To identify a crystal with a band gap of 1.75 eV (tolerance 0.20 eV) among 12 crystals that contain silicon, LDA calculations were run in Quantum ESPRESSO 7.5 for one candidate at a time. The geometries used here were taken from earlier relaxations with PBE. The following table gives the mean atomic mass of each candidate, which was available beforehand.

| candidate | mean atomic mass (u) |
|---|---|
| SiGe2SnO8 (P-1) | 35 |
| Hf2PdPtSiGe (Pmm2) | 127 |
| Si3N4 (Fd-3m) | 20 |
| WSi2 (I4/mmm) | 80 |
| Si2GeSnO8 (Pmmm) | 31 |
| Si2CO6 (C222) | 18 |
| MoSiC2 (Ima2) | 37 |
| Si2GeO6 (C2) | 25 |
| Ta2NbVSi4 (Pmmm) | 77 |
| Hf2NbVSi4 (Pmmm) | 77 |
| TiPtSi (half-Heusler) | 90 |
| SiC (zinc blende) | 20 |

For crystals that contain silicon, previous results indicated that a higher mean atomic mass was mostly accompanied by a smaller band gap. This trend was used to choose the next candidate. A first calculation for WSi2 yielded a band gap of 0.00 eV. The value was below the target. A crystal with a lower mean atomic mass, MoSiC2 at 37 u, was calculated next and yielded 0.00 eV. The next candidate, Si2CO6, was chosen for its lower mean atomic mass of 18 u, because the previous value was too low. It gave 5.68 eV. From the last two results, a straight line indicated a mean atomic mass of about 31 u. Of the crystals not yet calculated, Si2GeSnO8 (31 u) was closest and gave 1.75 eV. This crystal was therefore the one sought, and the search ended.